Among 14 crystals of three elements, which one reaches a band gap of 0.5 eV within 0.1 eV? The band gap is calculated for a single candidate at a time, using PBEsol in FLEUR MaX-R8.1. We took the crystal structures as relaxed beforehand with HSE06. The mean atomic mass of each candidate is already known and is listed below.

| candidate | structure | mean atomic mass (u) |
|---|---|---|
| TiNiGe | half-Heusler | 59.73 |
| BaSrO2 | P-3m1 | 64.24 |
| AlInAs2 | P3m1 | 72.91 |
| CsNbO3 | P4mm | 54.76 |
| SrCaF4 | P4/mmm | 33.95 |
| GaAlAs2 | I-42d | 61.64 |
| Mg3Te2Se | Immm | 67.85 |
| AlCuSe2 | I-42d | 62.12 |
| YBiO3 | P3m1 | 69.18 |
| CdPbO3 | R-3 | 73.52 |
| Ge4Te3Se | Cm | 94.04 |
| ZrCdO3 | R-3 | 50.33 |
| LiScO2 | R-3m | 20.97 |
| Ca2SnO4 | I4/mmm | 37.55 |

Previous results for crystals of three elements point to a simple trend, in which those with a higher mean atomic mass mostly have a smaller band gap. The choice of candidates follows this trend.

LiScO2 goes first, with a band gap of 3.8 eV. The result is above the target, so we pick a crystal with a higher mean atomic mass. CsNbO3, at 54.76 u, gives 1.6 eV. A linear estimate from the last two results places the target near a mean atomic mass of 71.66 u. The closest remaining candidate is AlInAs2, at 72.91 u, which gives 0.5 eV. This crystal meets the target of 0.5 eV within the tolerance, which ends the search after three runs.